Which of 10 crystals of space group I4/mmm has a bulk modulus of 242.33 GPa, within 4.00 GPa? I calculated the bulk modulus for one candidate at a time, using PET-OMat-S in UPET. Previous calculations provide the mean nearest-neighbour distance for all candidates, as follows:

| candidate | mean nearest-neighbour distance (Å) |
|---|---|
| FeN | 2.0164 |
| ZrV2C3 | 2.0601 |
| CaMnBiAs | 2.8653 |
| TaNi3 | 2.5675 |
| TiAl4Co6Mo | 2.4838 |
| Nb8Ru | 2.8151 |
| TiTaAl2 | 2.8364 |
| Al2NiPt5 | 2.7220 |
| Ag5Pd3 | 2.8619 |
| NiAgRh2 | 2.6862 |

In earlier results for crystals of space group I4/mmm, the bulk modulus was mostly lower where the mean nearest-neighbour distance was larger. I took this as the guide for the search. The first candidate is NiAgRh2, with a bulk modulus of 172.88 GPa. Since the value is too low, the next choice is TiAl4Co6Mo, whose mean nearest-neighbour distance is smaller at 2.4838 Å. The result is 183.46 GPa. That is too low, so the next candidate has a smaller mean nearest-neighbour distance: ZrV2C3, at 2.0601 Å. It gives 240.41 GPa. This is the crystal I was looking for, so the search ends here.